One at a time, 13 crystals of two elements are calculated with rSCAN in VASP until one has a band gap of 2.172 eV, within 0.200 eV. The structures had been relaxed beforehand with PBEsol. The mean atomic mass of each candidate is already known and is listed below.

| candidate | structure | mean atomic mass (u) |
|---|---|---|
| LaPd3 | Cu3Au type | 115 |
| Si9Ge5 | R3m | 44 |
| Bi2O3 | P2_1/c | 93 |
| GdNi5 | P6/mmm | 75 |
| SiO2 | fluorite | 20 |
| YCl3 | P6_3/m | 49 |
| CoSi2 | fluorite | 38 |
| AlN | wurtzite | 20 |
| ZnS | wurtzite | 49 |
| TiCo | R-3m | 53 |
| FeSi | P2_13 | 42 |
| TiO2 | P4_2/mnm | 27 |
| TaN | rock salt | 97 |

Among crystals of two elements, a higher mean atomic mass has mostly gone with a smaller band gap in earlier results. The search uses this as a guide, within crystals of two elements. The search starts with TaN, whose band gap comes out at 0.000 eV. Too low. The next candidate should have a lower mean atomic mass, so TiCo (53 u) is tried. It gives 0.000 eV. Below the target, so the search moves to a lower mean atomic mass. AlN, with 20 u, gives 4.790 eV. On a linear estimate the target needs a mean atomic mass of about 38 u. Among the remaining candidates, CoSi2 is closest at 38 u. Its result is 0.000 eV. A straight line through the two latest results meets the target at a mean atomic mass of about 30 u. TiO2 (27 u) is the nearest still untried, and it gives 2.173 eV. This is the crystal that was looked for, so the search ends here.